For Zn3Cd2Te2S3 (R3m), the aim was to find the biaxial strain in the (11-20) plane at which the strain normal to the plane reaches −0.8 %, to within 0.1 %. The calculations were made with Stillinger-Weber in LAMMPS 22 Jul 2025. Only the settings -1, -0.5, +0.5 and +1 % can be run, and no values in between.

A first run at −1 % gave a value of 0.9 %. With the result too high, I relied on the fact that a crystal that is stretched in a plane usually gets thinner across it. That points towards −0.5 %, which gave 0.4 %. Drawing a straight line through the last two results, one arrives at about +0.70 %. The closest setting available is +0.5 %, and it gave −0.4 %. A linear estimate from the last two runs places the target at about +1.00 %. I ran the nearest available setting, +1 %, and obtained −0.8 %. With this result the target is met within the tolerance, after four runs.

The runs described above are listed below in the order in which they were made.

| strain (%) | normal strain (%) |
|---|---|
| −1 | 0.9 |
| −0.5 | 0.4 |
| 0.5 | −0.4 |
| 1 | −0.8 |